## The density of ZrTi2Ta2VC6 (P3m1) and the biaxial strain in the (0001) plane that delivers it

The aim here is to find the biaxial strain in the (0001) plane at which ZrTi2Ta2VC6 (P3m1) has a density of 8.929 g/cm³, give or take 0.020 g/cm³, using calculations with PET-OMAD-S in UPET. Any answer has to come from a short list, since runs are available at -3, -2, -1 and 0 % and nowhere in between.

Starting at 0 %, we obtain 8.860 g/cm³. Because stretching a crystal usually lowers its density, a value that is too low points towards -1 %. Running that setting yields 8.974 g/cm³. No setting meets the target of 8.929 g/cm³. It lies between the values for the adjacent settings -1 % and 0 %, and both fall outside the tolerance. -1 % comes closest, with 8.974 g/cm³. A simple linear interpolation puts the crossing point at around -0.6 %.